**Search over strain along [0001] under uniaxial stress for a target band gap of ZnTe (wurtzite)**

Calculations with WC in FLEUR MaX-R8.1 are used to find the strain along [0001] under uniaxial stress at which the band gap of ZnTe (wurtzite) comes to 1.095 eV, within 0.009 eV. Before the values were calculated, the structures were relaxed with PBEsol. Runs are possible at 0, +0.8, +1.6 and +2.4 % and at no other settings.

A first run was made at 0 %, giving 1.265 eV.

The first run was made at an end of the available range, and the value obtained was too high. Only settings on one side therefore remain, and +1.6 % is used next. A value of 1.153 eV is obtained.

The linear estimate based on the last two runs is about +2.43 %. Since +2.4 % is the nearest available setting, it was chosen, giving 1.093 eV.

The search was completed after three runs: +2.4 % gives 1.093 eV, which meets the target.